## Selecting a crystal by band gap from a set of crystals of space group R-3c

In this exercise we search among 11 crystals of space group R-3c for one whose band gap is 5.147 eV within 0.200 eV. Each candidate is calculated in turn with TPSS in VASP. Before these calculations, the structures were relaxed with PBEsol, a different method.

The table below gives the mean atomic mass of each candidate, which is known in advance.

| candidate | mean atomic mass (u) |
|---|---|
| In2S3 | 65.2 |
| In2O3 | 55.5 |
| LuWAs3 | 116.7 |
| LuBSe3 | 84.5 |
| InWAs3 | 104.7 |
| Ba3LiRuO6 | 56.0 |
| Sc2O3 | 27.6 |
| Ga2S3 | 47.1 |
| LuBO3 | 46.8 |
| MgCO3 | 16.9 |
| LuBS3 | 56.4 |

Earlier results for crystals of space group R-3c show that mean atomic mass and band gap mostly move in opposite directions, so that a higher mean atomic mass tends to go with a smaller value of band gap. We use this to guide the choice among the candidates.

The first candidate is LuWAs3, and its band gap comes out as 0.000 eV. That falls short, so we pick a candidate with a lower mean atomic mass, namely Ga2S3 (47.1 u), which yields 0.756 eV. The value lies below the target, so the next candidate should have a lower mean atomic mass. We take MgCO3, with 16.9 u, and obtain 5.285 eV. The result meets the condition, so this is the crystal sought, found after three runs.